## Adjustment of biaxial strain in the (010) plane toward a set mean nearest-neighbour distance for VW2MoSi8 (P2/m)

The aim was to find the biaxial strain in the (010) plane at which the mean nearest-neighbour distance of VW2MoSi8 (P2/m) reached 2.5021 Å, within 0.0040 Å. Calculations with PET-MAD-S 1.6 in UPET were used. Runs were possible only at -2, -1, 0, +1 and +2 %.

Run 1 was made at 0 % and gave 2.5518 Å.

The last value came out too high. As stretching a crystal usually moves its atoms apart, the appropriate side was clear, and −2 % produced 2.5045 Å.

The result fell inside the tolerance, so no further runs were made. The search took two runs.